The question here is at which strain along [0001] under uniaxial stress the transverse strain of Ge3Sn (P3m1) reaches 0.488 %, within 0.050 %. Calculations with PBEsol in GPAW 26.7.0 are used to answer it. Calculations are available only at the following settings: -2.4, -1.2, +1.2 and +2.4 %.

We begin at +1.2 % and obtain −0.195 %.

With the result too low, we can rely on a simple physical fact: a crystal that is stretched in one direction usually shrinks across it. The setting that this suggests next is −1.2 %, and it gives 0.248 %.

A linear estimate from the last two points puts the target near −2.5 %, so we run at −2.4 %, the closest setting, and obtain 0.484 %.

This is within the tolerance, so the search ends here after three runs.